Among 11 crystals that contain gallium, I looked for one with an elastic constant C12 of 37 GPa, within 6 GPa, calculating the elastic constant C12 with PBEsol in VASP for one candidate at a time.

From earlier calculations, the formation energy of every candidate is already known. The values are as follows.

| candidate | structure | formation energy (eV/atom) |
|---|---|---|
| Ga4Sb2AsP | I-42m | −0.1915 |
| ZnGa2Te4 | I-4 | −0.3282 |
| Al5GaN6 | P31m | −1.3691 |
| Ga4SbAsP2 | P-42m | −0.2581 |
| Ga2CuAsS2 | I-4m2 | −0.4773 |
| ScAl2GaO6 | P-3m1 | −2.9311 |
| Ga2FePt | P4/mmm | −0.3558 |
| Mg3GaP | Pm-3m | −0.0153 |
| Ga4Sb3P | P-43m | −0.1450 |
| Ti2GaC | R-3m | −0.8013 |
| GaCuTe2 | I-42d | −0.2394 |

The search was guided by a trend seen in earlier results for crystals that contain gallium, namely that a higher formation energy mostly comes with a lower elastic constant C12.

The search began with ZnGa2Te4, which gave 24 GPa. Since this falls short of the target, I turned to a crystal with a lower formation energy, namely Ga2CuAsS2 (−0.4773 eV/atom), and obtained 34 GPa. That result identifies the crystal I was looking for, and no further candidates were examined.